The question here is at which biaxial strain in the (0001) plane the volume per atom of VSeS (P3m1) reaches 17.516 Å³, within 0.030 Å³. Calculations with PBE+D3(BJ) in the unnamed code are used to answer it. Within this work, runs are possible at -0.8, 0, +0.8 and +1.6 % and at no other settings.

At 0 %, the first run yields 17.364 Å³.
It is known that stretching a crystal usually gives it more volume. With the present value too low, the next run therefore uses +1.6 %, which yields 17.697 Å³.
According to a linear estimate from the last two runs, the target lies near +0.73 %. The closest available setting, +0.8 %, gives 17.532 Å³.
Here the tolerance is met, and the search stops after three runs in total.